I searched for the biaxial strain in its plane at which the mean nearest-neighbour distance of HfSeS (single layer) comes to 2.566 Å, with a tolerance of 0.001 Å, running PBEsol in GPAW. My runs are limited to -1, -0.5, 0, +0.5 and +1 %, with nothing in between.

My first run was at 0 %, which gives 2.574 Å. At this point the value is too high. Since stretching a crystal usually moves its atoms apart, I moved to -0.5 %, which gave 2.570 Å. Fitting a straight line to the last two points puts the target near -1.00 %, so I ran the closest available setting, -1 %, and got 2.566 Å. That falls inside the tolerance, and the search took three runs in total.

I've put every run from above into the table below, in chronological order.

| strain (%) | mean nearest-neighbour distance (Å) |
|---|---|
| 0 | 2.574 |
| -0.5 | 2.570 |
| -1 | 2.566 |